Search over pressure for a chosen Fermi velocity of ZrVN2 (R-3m)

The question here is which pressure brings the Fermi velocity of ZrVN2 (R-3m) to 4.430 ×10⁵ m/s, within 0.010 ×10⁵ m/s. I ran r2SCAN+rVV10 in VASP to find it. The geometries come from an earlier relaxation with r2SCAN. The available runs cover 0, 2, 4, 6 and 8 GPa and nothing in between.

The first run, at 0 GPa, gives 4.278 ×10⁵ m/s. My first run used a setting at one end of the available range, and the value came out too low. That left only the settings on one side. I ran 4 GPa next, and it gave 4.384 ×10⁵ m/s.

A straight line through the last two runs reaches the target at about 5.7 GPa. The nearest setting available is 6 GPa, which gives 4.436 ×10⁵ m/s. That is within the tolerance, so I ended the search here after three runs.